## Effective hole mass across crystals that contain lanthanum

Search among 12 crystals that contain lanthanum for one with an effective hole mass of 1.76 mₑ, with a tolerance of 0.06 mₑ. The effective hole mass of each candidate is calculated in turn, with mBJ in VASP. Structures were relaxed beforehand with r2SCAN. Known band gaps of the candidates, taken from earlier calculations:

```
candidate     structure  band gap (eV)
LiLaTi2O6         I-42m           3.02
LaYAl2O6           Imm2           4.96
NaLaZrHfO6          I-4           4.16
LaY2AlO6         Cmc2_1           5.23
Na2La2Si3O10     I4/mmm           3.92
LaSc2SbO6           R32           1.64
LaAlO3             R-3c           4.40
LaYTa2O8             C2           5.12
NaLaPb2O6         I-42m           0.71
La2LuScO6            R3           4.53
LaSc3Al4O12       Im-3m           2.43
LaTlSe2            R-3m           1.99
```

Previous data on crystals that contain lanthanum link a larger band gap to a larger effective hole mass in most cases, and that steers which candidate comes next.

1. LaSc3Al4O12 is calculated first and gives 0.81 mₑ.
2. Too low. Next is LaAlO3, which has a larger band gap (4.40 eV), giving 1.78 mₑ.

Close enough to 1.76 mₑ. This crystal is the one, found after two runs.